**Screening crystals of space group P4/mmm for a wanted density**

Goal: a density of 6.030 g/cm³ ± 0.090 g/cm³ among 8 crystals of space group P4/mmm. Candidates are calculated one by one (PBE, CP2K 2026.2). The mean atomic mass, already known, is listed for each candidate:

```
candidate   mean atomic mass (u)
CsGaRu2O6                  50.08
Ba3Zr2HfO9                 61.13
Sr2HfPbO6                  65.69
SnPbSeS                   109.24
KLaSn2O6                   51.14
CeHfO4                     63.77
Li3SeS2                    27.32
ZrAl                       59.10
```

The choice is guided by earlier results for crystals of space group P4/mmm: a higher mean atomic mass mostly means a higher density.

1. Start with CeHfO4: 8.707 g/cm³.
2. Too high, hence Li3SeS2, with mean atomic mass 27.32 u, which is lower. It gives 2.820 g/cm³.
3. Linear estimate from the last two results: mean atomic mass about 47.20 u. Closest remaining: CsGaRu2O6 at 50.08 u, result 6.108 g/cm³.

This matches 6.030 g/cm³ within the tolerance, so this crystal is the one looked for.